**Share of Hf replaced by V and the lattice parameter a of HfN (rock salt)**

This search looked for the share of Hf replaced by V that brought the lattice parameter a of HfN (rock salt) to 4.5328 Å, within 0.0200 Å, using SevenNet-l3i5 calculations in SevenNet. No runs were possible at settings other than 0, 25, 50, 75 and 100 %.

The search began at 100 %, which gave 4.1250 Å. Because the first run had already used an extreme setting and its value was too low, the search could only move in one direction. The next run used 50 %, which gave 4.3856 Å. From the last two runs, a linear estimate placed the target near 22 %. The closest setting that could be used was 25 %, where the value was 4.4829 Å. The last step went the right way but not far enough, so the next run was at 0 %, further on. It gave 4.5371 Å. Since this lay within the tolerance, the search was complete.